For 9 crystals that contain gallium, a mean nearest-neighbour distance of 2.436 Å is sought, within 0.030 Å. One candidate at a time is calculated, using WC in SIESTA 5.4.2.

The mean atomic mass is already known for each candidate. It is listed below.

| candidate | structure | mean atomic mass (u) |
|---|---|---|
| ScGa2InSe6 | R3 | 77 |
| BeGa2O4 | P2_1/m | 30 |
| ZnGa6SiN8 | Pm | 39 |
| Ba2ScGaO4F2 | I4/mmm | 49 |
| AlGa3Ag4O8 | R-3m | 50 |
| GaInAsN | P3m1 | 68 |
| GaInSb2 | F-43m | 107 |
| AlGa6As3P4 | R3m | 57 |
| ScGaInBN4 | P2/m | 37 |

For crystals that contain gallium, earlier results indicate that mean atomic mass and mean nearest-neighbour distance mostly rise together. The candidates are chosen with this in mind.

The first choice is GaInSb2, with a result of 2.721 Å. This is too high. So a crystal with a lower mean atomic mass is taken next: ScGa2InSe6, with 77 u. It gives 2.595 Å. The target is placed at a mean atomic mass of about 39 u by a straight line. The nearest candidate left is ZnGa6SiN8, with 39 u. It gives 1.892 Å. A linear estimate points to a mean atomic mass of about 68 u. Among the remaining crystals, GaInAsN is closest (68 u). For it, 2.150 Å is found. Among the untried candidates, none has a mean atomic mass between 68 u and 77 u. This interval is where the wanted crystal is expected, given the results so far and the search rule. The search is therefore ended without a hit. The closest value was 2.595 Å, for ScGa2InSe6.